Among 13 crystals that contain iron, one with an elastic constant C11 of 210 GPa, within 9 GPa, is sought. The elastic constant C11 is calculated for one candidate after another with MACE-MPA-0 in MACE.

The table below lists the volume per atom of the candidates as known from earlier calculations.

```
candidate     structure  volume per atom (Å³)
FePtSe2           P-3m1                17.460
In2Fe4Co           R-3m                14.210
FeCoNi2           I-4m2                11.222
Fe8Co7Ni         P4/mmm                11.679
Fe3Au        Cu3Au type                13.521
Fe2Co2Pt            R3m                12.733
Fe2Co2Ni3Pt        P4mm                11.912
Ta4FeTe4Se4       F-43m                24.933
AlFe2W          Heusler                12.421
Mn2FeCo2         I4/mmm                10.853
FeNi3Pt4          P-4m2                13.656
FeRuSi4            R-3m                14.189
LaFe2As2         I4/mmm                17.442
```

Among crystals that contain iron, a lower elastic constant C11 is mostly seen where the volume per atom is larger, according to earlier results. This guides the selection.

As the first candidate, FePtSe2 is calculated, and its elastic constant C11 comes out as 76 GPa. As the value is too low, FeCoNi2 is calculated next, its volume per atom being smaller at 11.222 Å³. The result is 254 GPa. Linear estimation from the last two results gives a volume per atom of about 12.764 Å³. The nearest remaining candidate, Fe2Co2Pt (12.733 Å³), is calculated and gives 336 GPa. With Fe2Co2Pt, the search moves away from the target despite the rule of thumb, indicating that the volume per atom is not all that counts. Further candidates are considered. Since the target has been exceeded, LaFe2As2 is chosen for its larger volume per atom of 17.442 Å³, and it gives 204 GPa. With this result, the search is concluded. This crystal meets the target.